### Looking through crystals that contain iron for a set value of volume per atom

We have 9 crystals that contain iron and want the one whose volume per atom is 16.07 Å³, give or take 0.20 Å³. Using CHGNet 0.3.0 in the chgnet package, we compute the volume per atom candidate by candidate.

For each candidate we already know the mean atomic mass, shown in the table below.

```
candidate   structure  mean atomic mass (u)
La2ScFeSe6      Fm-3m                 85.24
FePt             R-3m                125.46
Fe2PO5       I4_1/amd                 27.83
ZnFe3C          Pm-3m                 48.99
Fe2C             Pnnm                 41.23
FeSe        NiAs type                 67.41
HfFe2        P6_3/mmc                 96.73
FeNi2O3         P-3m1                 36.87
Nd2FeO4        I4/mmm                 58.33
```

Earlier results give a guide for crystals that contain iron: when the mean atomic mass is higher, the volume per atom is mostly larger as well. The first candidate is Fe2C, and its volume per atom comes out as 9.58 Å³. Since the result is below the target, we pick La2ScFeSe6, with a higher mean atomic mass of 85.24 u. Result: 23.20 Å³. By a linear estimate, the target should sit at a mean atomic mass near 62.20 u. So we try Nd2FeO4, whose mean atomic mass of 58.33 u is closest, and obtain 13.74 Å³. Going by a straight line through the last two points, a mean atomic mass of about 64.96 u should hit the target. The nearest candidate left is FeSe (67.41 u), giving 15.99 Å³. That matches 16.07 Å³ within the tolerance, so this crystal is our answer.